**Worked example: the biaxial strain in the (001) plane at which MgZn4CdO6 (P2/m) reaches a given band gap**

Worked exercise: using PBE in SIESTA 5.4.2, determine the biaxial strain in the (001) plane for which the band gap of MgZn4CdO6 (P2/m) equals 0.72 eV to within 0.01 eV. Runs are available at -1.6, -0.8, 0, +0.8 and +1.6 % only, so the answer must be sought among these settings.

The opening run is made at 0 %, and it returns 0.69 eV. Since the result is too low and its trend is not yet known, a second calculation is carried out at -1.6 %, giving 0.76 eV. A straight line through the last two runs reaches the target at about -0.69 %. The nearest available setting is -0.8 %, which gives 0.73 eV. This meets the target of 0.72 eV within the tolerance, and the search ends after three runs.